The search covers 12 crystals of space group P4/mmm. The goal is a Debye temperature of 337 K within 10 K, calculated for each candidate in turn with PET-OMat-S in UPET. For each candidate you already know the mean atomic mass, as listed here.

```
candidate    mean atomic mass (u)
TaAl3Ni2                     63.2
Pb4TeSe2S                   143.3
ZnPd                         85.9
ScVPb2O6                     60.6
Fe2Ni2Pd5Si                  78.9
Ni2CN                        35.9
BaSrZr2O6                    50.3
CoNi2Pt3                    126.9
Pt4SiGe                     146.8
MnCr2Fe                      53.7
LaPbBi2                     191.0
NbGaNi2                      70.0
```

The choice follows a trend from earlier results for crystals of space group P4/mmm. Where the mean atomic mass is higher, the Debye temperature is mostly lower. For ScVPb2O6, the first candidate, you obtain 366 K. The value is too high. Next is NbGaNi2, whose mean atomic mass of 70.0 u is higher, and the result is 398 K. NbGaNi2 goes against the rule of thumb and takes the value further from the target. Clearly the mean atomic mass alone does not decide, and you carry on. Since the value exceeds the target, ZnPd comes next, with a higher mean atomic mass of 85.9 u. It gives 313 K. A straight line through the two latest results reaches the target at a mean atomic mass of about 81.4 u. The best match left is Fe2Ni2Pd5Si (78.9 u), and it yields 337 K. That matches the target of 337 K, and the search ends after four runs.